### Finding the biaxial strain in the (001) plane that gives Ba2ZrTiO6 (Amm2) a wanted mean nearest-neighbour distance

We want the mean nearest-neighbour distance of Ba2ZrTiO6 (Amm2) to come to 2.1258 Å, within 0.0020 Å, by changing the biaxial strain in the (001) plane. Calculations with PBEsol in the unnamed plane-wave code show when it does. Only the settings -3, -1.5, 0, +1.5 and +3 % are available for runs.

At 0 %, the first result is 2.1168 Å. Because stretching a crystal usually moves its atoms apart, a value that is too low points to +3 %. That run gives 2.1265 Å.

This meets the target within the tolerance, and the search ends. Between the runs, exactly 2.1258 Å would lie at about +2.78 %, by interpolation.